Here 13 crystals that contain cobalt are screened for an elastic constant C44 of 104.11 GPa, within 3.00 GPa. The elastic constant C44 of each candidate is computed separately with r2SCAN in the unnamed code.

Earlier calculations provide the volume per atom of the candidates. The following table summarises them.

| candidate | volume per atom (Å³) |
|---|---|
| Ti3Co4Rh (R-3m) | 12.46 |
| CoNi2IrSi8 (R-3m) | 13.39 |
| LiSc2Co (Heusler) | 16.49 |
| Al3CoNiPt (P4mm) | 12.46 |
| TiBeCo2 (Heusler) | 10.64 |
| MnCoRhGe (F-43m) | 12.80 |
| Sc2AlCo (P4/mmm) | 17.66 |
| V2Co (I4/mcm) | 12.39 |
| CoPt3 (Cu3Au type) | 14.49 |
| CaCoNiSi2 (I-4m2) | 14.89 |
| TaAlCoRu (P4mm) | 13.78 |
| Hf2Co (I4/mcm) | 17.79 |
| FeCo2Pb (Heusler) | 14.02 |

Earlier results for crystals that contain cobalt show that those with a larger volume per atom mostly have a lower elastic constant C44. This guides the choice of candidates.

The search starts with FeCo2Pb, which gives 72.51 GPa.

A result that is too low calls for a smaller volume per atom. The candidate V2Co has 12.39 Å³. It yields 73.61 GPa.

Since the result is too low, TiBeCo2 is chosen next for its smaller volume per atom of 10.64 Å³. It yields 130.90 GPa.

The search ended after three runs without a match. The results so far and the rule that guided the search place the wanted crystal at a volume per atom between 10.64 Å³ and 12.39 Å³. None of the untried candidates has a volume per atom in that interval. The closest result was that of TiBeCo2, at 130.90 GPa.